Target: an effective electron mass of 0.68 mₑ, within 0.03 mₑ, for one of 9 crystals of space group Pmm2. Calculations are done one at a time with LDA in SIESTA 5.4.2. Geometries come from an earlier relaxation with r2SCAN. The table below gives the minimum direct gap of the candidates as found in earlier calculations.

```
candidate    minimum direct gap (eV)
CaZr2PbO6                        3.2
Mg2ZnHgTe3S                      0.7
Zr3HfO8                          4.1
Zr2SnPbO6                        1.7
Al2SbAs                          0.9
Ba3ZrTi2O9                       2.5
Zn2Cd4Te5Se                      0.5
TaVO5                            1.2
BaZr2PbO6                        3.4
```

Earlier results for crystals of space group Pmm2 show that those with a larger minimum direct gap mostly have a larger effective electron mass. This guides the choice. First candidate: Zn2Cd4Te5Se, with an effective electron mass of 0.05 mₑ. The result lies below the target. The next candidate therefore has a larger minimum direct gap: Ba3ZrTi2O9, at 2.5 eV, which gives 0.67 mₑ. This is the crystal that was looked for, so the search stops here.